Searching films that contain tin for a chosen ionisation energy

This part looks for a crystal among 9 films that contain tin whose ionisation energy is 7.37 eV, with a tolerance of 0.10 eV. Candidates are calculated one after the other with PBE+D3(BJ), using VASP. Before these calculations, the crystal structures were relaxed with PBE, which is another method.

For each candidate, the band gap has been calculated before, and the values are given in the table below.

| candidate | crystal structure | film | band gap (eV) |
|---|---|---|---|
| Ca2Zn3SnSb4(10-11) | – | 14 Å, Sn at the surface | 0.35 |
| Si2GeSn3(010) | Imm2 | 8.6 Å, H-capped | 0.18 |
| SnO2(100) | rutile | 9.6 Å | 1.46 |
| Si2Ge2SnC(010) | Cm | 7.4 Å | 0.30 |
| Sn3PbO8(010) | Cmmm | 10.4 Å | 0.24 |
| CdSnTe3(11-20) | R3m | 8.7 Å | 0.76 |
| SnSiO4(110) | I4_1/amd | 9.3 Å | 1.73 |
| Ge2SnPb(11-20) | P3m1 | 8.9 Å | 0.16 |
| SnSeS(110) | Imma | 8.1 Å | 0.67 |

Earlier results for films that contain tin show that those with a larger band gap mostly also have a higher ionisation energy. This was used to guide the choice of candidates. The first candidate is Ca2Zn3SnSb4(10-11), and its ionisation energy comes out as 3.67 eV. The result lies below the target, so SnO2(100) is tried next, as its band gap is larger (1.46 eV). It gives 8.00 eV. This is too high, so the next candidate has a smaller band gap: CdSnTe3(11-20), with 0.76 eV. It gives 4.79 eV. Taking the results so far together with the rule that guided the search, the crystal we were looking for should have a band gap between 0.76 eV and 1.46 eV. None of the remaining candidates falls in that range, so the search ends here without a match. The closest result was that of SnO2(100), at 8.00 eV.